## Finding the right pressure for a chosen volume per atom in NbAlRu2 (Heusler)

Calculations with PBEsol, run in VASP, are used here to find the pressure that brings the volume per atom of NbAlRu2 (Heusler) to 14.4 Å³ within 0.1 Å³. The calculations can only be run at a fixed set of settings: 0, 3, 6, 9 and 12 GPa.

The first run, at 6 GPa, gives 14.0 Å³. It is well established that pressure lowers the volume per atom. Given that the current value is too low, 3 GPa is the natural next choice, and it yields 14.2 Å³. Going by a straight line through the last two runs, the target should be near 0.0 GPa. The nearest setting, 0 GPa, produces 14.4 Å³. That meets the target within the tolerance, so no further runs are needed.

For reference, the following table collects each run from the account above, in the order it was done.

```
pressure (GPa)  volume per atom (Å³)
6                               14.0
3                               14.2
0                               14.4
```